Using MACE-MPA-0 in MACE, we calculate the transverse speed of sound of 10 crystals of space group Pm one by one until one reaches 4.393 km/s within 0.080 km/s.

The following table lists the mean atomic mass, known beforehand for every candidate.

```
candidate     mean atomic mass (u)
Mg3Cd5O8                      47.7
CoPtRu6Si8                    67.8
Ti7CoSi8                      38.7
HfSiGe2O8                     40.0
CoPd3Si4                      61.3
Ni3PdSiGe3                    66.1
Co2NiPtSi4                    60.5
Fe4CoNi4Pt                    71.2
NiPd3Pt2Si3                   94.7
Cd3Ni2Pt2Sn3                 120.1
```

Earlier results for crystals of space group Pm show that those with a higher mean atomic mass mostly have a lower transverse speed of sound. This guides the choice of candidates.

We begin with Cd3Ni2Pt2Sn3, which gives 1.669 km/s. The result falls short of the target. We therefore pick HfSiGe2O8, whose mean atomic mass is lower at 40.0 u, and obtain 4.399 km/s. The search therefore ends with this crystal after two runs.